# Selecting among crystals of three elements a crystal with a chosen band gap

The task is to find, among 11 crystals of three elements, a crystal whose band gap is 2.130 eV, allowing a deviation of 0.100 eV. We calculate the candidates one after another with HSE03 in VASP 6.6.1. All structures had been relaxed beforehand, using PBE. The table below gives the mean atomic mass of each candidate, which is known in advance.

| candidate | mean atomic mass (u) |
|---|---|
| Hg2TeSe (P-4m2) | 151.9 |
| In8SbP7 (Cm) | 78.6 |
| V2Zn2O7 (C2/m) | 31.3 |
| Al3As2N (P3m1) | 40.8 |
| SnSiO4 (P6_3mc) | 35.1 |
| BeSiAs2 (R3m) | 46.7 |
| TaVO5 (C2/m) | 44.6 |
| ZnPbTe2 (R3m) | 131.9 |
| CoAgP4 (P2_1/c) | 48.4 |
| Ag2SiO3 (Cmcm) | 48.6 |
| Al4AsP3 (R3m) | 34.5 |

It helps to know a trend seen in earlier results for crystals of three elements: a higher mean atomic mass usually comes with a smaller band gap. We rely on this trend when picking candidates. Our starting candidate is SnSiO4, whose band gap is found to be 4.337 eV. This is too high, so we next choose a crystal with a higher mean atomic mass: In8SbP7, whose mean atomic mass is 78.6 u. It gives 0.268 eV. A straight line through the last two results places the target at a mean atomic mass of about 58.7 u. Of the remaining candidates, Ag2SiO3 comes nearest, with 48.6 u, and it gives 2.139 eV. With this result we have found the crystal we were looking for, and no further candidates need to be examined.